The ionisation energy of 10 films with (11-20) faces is calculated one candidate at a time, with PBEsol in VASP, until one reaches 5.114 eV within 0.040 eV.

For each candidate, the band gap from earlier calculations is:

```
candidate        crystal structure             film  band gap (eV)
ZnSe(11-20)               wurtzite            6.0 Å           2.32
CuAgBrCl(11-20)               P3m1            4.0 Å           1.49
SiC(11-20)                wurtzite  6.2 Å, H-capped           3.25
Si3Ge(11-20)                  P3m1  3.9 Å, H-capped           2.84
BeGeAsP(11-20)                 R3m            7.5 Å           0.26
BeO(11-20)                wurtzite           13.5 Å           6.13
LiAgCl2(11-20)                R-3m            7.4 Å           2.54
GaInSbP(11-20)                 R3m            8.4 Å           0.83
ZnAlAsSe(11-20)                R3m            4.0 Å           2.41
MgSiAs2(11-20)                P3m1           10.1 Å           0.41
```

Earlier results for films with (11-20) faces show that a larger band gap mostly goes with a higher ionisation energy. This guides the choice of candidates.

Starting with SiC(11-20) gives an ionisation energy of 5.282 eV.

The value lies above the target, so Si3Ge(11-20) is chosen for its smaller band gap, 2.84 eV. It yields 5.571 eV.

The result for Si3Ge(11-20) moved away from the target, against the rule of thumb, so band gap is not all that counts. Since the result lies above the target, CuAgBrCl(11-20) comes next, with a smaller band gap of 1.49 eV. Its value is 5.125 eV.

That is close enough to the target, and this crystal is the one looked for.